At which pressure does the lattice parameter c of Ag5AsBr2 (R-3m) reach 32.6722 Å, within 0.0100 Å? I answer this with PET-OMAD-S calculations in UPET. For this exercise, runs are possible at 0, 0.5, 1 and 1.5 GPa only.

Starting at 0 GPa, I obtain 32.9177 Å.

With the value too high, I look at what we know: pressure usually shortens the lattice parameters. This points me to 1 GPa, and that run gives 32.7616 Å.

The linear estimate from the last two runs is about 1.57 GPa. I use 1.5 GPa, the nearest available setting, which gives 32.6778 Å.

That is within the tolerance, which ends the search.

All runs from this section appear in the table below, in the same order as I made them.

| pressure (GPa) | c (Å) |
|---|---|
| 0 | 32.9177 |
| 1 | 32.7616 |
| 1.5 | 32.6778 |